For ZnCuRh4O8 (F-43m), we search for the biaxial strain in the (111) plane that gives a volume per atom of 10.783 Å³ within 0.020 Å³. The calculations use PET-OMAD-S in UPET 0.3.1. The available settings are -3.6, -2.4, -1.2 and 0 %, and no others.

A first calculation at -2.4 % gives 10.685 Å³.

The value so far is too low. Since stretching a crystal usually gives it more volume, the next run moves to -1.2 %, which gives 10.793 Å³.

With this value inside the tolerance, no further run is needed.